The task: find the pressure that gives CoNi (P4/mmm) a volume per atom of 10.76 Å³, within 0.03 Å³. We use MEAM in LAMMPS. The available runs use 0, 5, 10 and 15 GPa, and nothing lies in between.

The search begins at 0 GPa, which gives 11.01 Å³.

The current result is too high. Since pressure lowers the volume per atom, the next run moves to 5 GPa, which gives 10.76 Å³. The result falls within the tolerance, which completes the search.